I searched for the pressure at which the volume per atom of ZnCd2Te3 (I-4m2) is 29.683 Å³, give or take 0.100 Å³, using PBEsol in VASP 6.6.1. Keep in mind that the calculations can only be done at 0, 1, 2, 3 and 4 GPa.

The first run, at 0 GPa, gave 32.047 Å³. With the current value too high, and given that pressure lowers the volume per atom, the sensible next step was 1 GPa. It produced 31.367 Å³. Since the last step moved toward the target without reaching it, I continued to 3 GPa and got 30.210 Å³. The last two runs, joined by a straight line, point to roughly 3.9 GPa. I used 4 GPa, the closest available, and it gave 29.715 Å³. With that, the target of 29.683 Å³ is met within the tolerance, and the search is done.

In case it helps, the table below has each of these runs, in the order they were made.

```
pressure (GPa)  volume per atom (Å³)
0                             32.047
1                             31.367
3                             30.210
4                             29.715
```